At what biaxial strain in the (10-10) plane does the mean nearest-neighbour distance of AlAs (wurtzite) come to 2.467 Å, within 0.002 Å? The runs below, done with AM05 in SIESTA, answer this. Keep in mind that we can run it at -3, -2, -1 and 0 %, and at no other setting.

The first setting tried was 0 %, and it gave 2.472 Å. Up to now the value is too high. It is known that stretching a crystal usually moves its atoms apart. Following that, the search moves on to -1 %, where the result is 2.460 Å. -1 % and 0 % are neighbouring settings, and the target of 2.467 Å lies between their results, but neither comes within the tolerance. The closer of the two is 0 %, at 2.472 Å. A straight line between the two results would reach 2.467 Å at about -0.4 %.